For K2SeBr3Cl3 (R-3m), the share of K replaced by Rb is to be found at which the mean nearest-neighbour distance comes to 2.684 Å ± 0.002 Å. Each setting is calculated with r2SCAN+D3(BJ) in VASP. Calculations are available only at the following settings: 0, 25, 50, 75 and 100 %.

We begin at 25 %, which yields 2.689 Å. A second run at 0 % is needed, as the value is too high and one point alone cannot show which way to go. It yields 2.681 Å. The target of 2.684 Å lies between the results for 0 % and 25 %, which are neighbouring settings, but neither result is within the tolerance. The closest is 0 %, with 2.681 Å. A straight line between the two results reaches the target at about 9 %.